A mean nearest-neighbour distance of 2.493 Å is wanted, within 0.003 Å. The candidates are 10 crystals that contain cobalt. Each is calculated in turn, with MEAM in LAMMPS 22 Jul 2025. The table below gives the known mean atomic mass of every candidate.

| candidate | structure | mean atomic mass (u) |
|---|---|---|
| CoNi4 | I4/m | 58.7 |
| CoPd | P3m1 | 82.7 |
| FeCo3 | Pmm2 | 58.2 |
| Al4CoNi3 | Im-3m | 42.9 |
| Fe3Co | P4/mmm | 56.6 |
| MnFe2Co8Ni | Cmm2 | 58.1 |
| Fe4Co3Ni | Im-3m | 57.4 |
| CoCu | Imma | 61.2 |
| Fe7Co | Cmmm | 56.2 |
| MnFeCo3Ni3 | R-3m | 58.0 |

Earlier results are available for crystals that contain cobalt. They show that those with a higher mean atomic mass mostly have a larger mean nearest-neighbour distance, and the candidates are chosen accordingly.

For Fe3Co, taken first, a mean nearest-neighbour distance of 2.471 Å is found.

This is too low. So a crystal with a higher mean atomic mass is taken next: CoNi4, with 58.7 u. It gives 2.492 Å.

This is the crystal that was looked for, and the search ends.